**Setting strain along [001] under uniaxial stress to reach a chosen transverse strain in MgO2 (Pa-3)**

The transverse strain of MgO2 (Pa-3) is to be brought to 0.482 %, within 0.090 %, by adjusting the strain along [001] under uniaxial stress. All runs use MACE-MPA-0 in MACE 0.3.16. Results can be obtained at -3, -1.5, +1.5 and +3 %. Intermediate or additional settings are not available.

The search begins at -3 %, which gives 0.878 %.
At this stage the result is too high. It is known that a crystal that is stretched in one direction usually shrinks across it. The search therefore moves to +1.5 %, where the value is -0.422 %.
A straight line through the last two runs reaches the target at about -1.6 %. The nearest available setting, -1.5 %, gives 0.437 %.
With this result inside the tolerance, the search stops.